Using Quantum ESPRESSO with PBE, the search determines the thickness of a film with (110) faces at which the electron affinity of CdS (zinc blende) equals 3.89 eV, within a tolerance of 0.04 eV. Runs are possible only at the following settings: 4.2, 8.4, 12.6 and 16.8 Å.

The initial run is made at 16.8 Å and returns 4.61 eV. With the starting setting at the edge of what is available and its result above the target, the search can only proceed in one direction. It moves to 12.6 Å, where the calculation returns 4.51 eV. Since the last change helped but fell short, the setting is pushed further to 8.4 Å. The result there is 4.34 eV. The last step moved the value in the right direction but not far enough, so the next run goes further, to 4.2 Å, and gives 3.91 eV. Since the result falls inside the tolerance, the search is complete after four runs.